A search among crystals of space group Cm that contain selenium for a given density

We search 11 crystals of space group Cm that contain selenium for a density of 5.70 g/cm³. The tolerance is 0.10 g/cm³. Candidates are calculated one after the other with rev-vdW-DF2 in VASP.

The known mean atomic masses of the candidates are as follows.

```
candidate     mean atomic mass (u)
WMo2Se6                      94.40
W2TeSe2S                    114.21
HfSn2Se3S3                   83.22
W2MoSnTe4Se4                117.39
MoSn2Se3S3                   74.05
TaW3Se3S5                    94.14
Sn2SeS                       87.11
Sb4Te2Se3S                  101.12
Hf4Se3S5                     92.60
In4Se3S                      91.03
GeSn3Se4                     93.08
```

For crystals of space group Cm that contain selenium, mean atomic mass and density mostly rise together in earlier results. A higher mean atomic mass therefore suggests a higher density. The first candidate is W2TeSe2S. Its density comes out at 8.91 g/cm³. This is too high, so a crystal with a lower mean atomic mass is next: HfSn2Se3S3, with 83.22 u. It gives 5.62 g/cm³. It meets the target within the tolerance. The search ends after two runs.